We want to know the pressure at which TiCu (WC type) has a mean nearest-neighbour distance of 2.6927 Å, to within 0.0010 Å. The runs below were done with MACE-MPA-0 in MACE 0.3.16. Results can be looked up for the settings 0, 1.5, 3 and 4.5 GPa, but not for any intermediate setting.

We start at 0 GPa, which gives 2.7028 Å.

The value so far is too high. Since pressure usually brings the atoms closer together, the next run moves to 3 GPa, which gives 2.6830 Å.

The last two runs, joined by a straight line, point to about 1.5 GPa. The nearest available setting is 1.5 GPa. It gives 2.6925 Å.

This meets the target within the tolerance. In total the search took three runs.